Using MACE-MPA-0 in MACE, we calculated the density of one candidate at a time, looking among 8 crystals that contain aluminium for a value of 7.0 g/cm³ within 0.2 g/cm³. The table below listed the candidates with their mean atomic mass, which was known before the search began.

```
candidate,mean atomic mass (u)
AlCoRu (Cmcm),62.3
Al3B3AsP5 (Pmm2),28.6
AlCu (Cmmm),45.3
AlInC3N6 (R3c),23.8
Al2B4P3N3 (C2),19.3
Li3AlGa2O6 (Cm),23.6
TaCrAlC (P-3m1),68.0
La2AlRuO6 (P4/mmm),50.2
```

For crystals that contain aluminium, earlier results indicated that a higher mean atomic mass mostly went with a higher density. We used this to choose among the candidates.

A first run was made for AlCoRu, giving 8.0 g/cm³.

Being too high, the result led to the choice of La2AlRuO6, a crystal with a lower mean atomic mass of 50.2 u, which yielded 7.0 g/cm³.

The result was within the tolerance of the target, which identified this crystal as the one sought.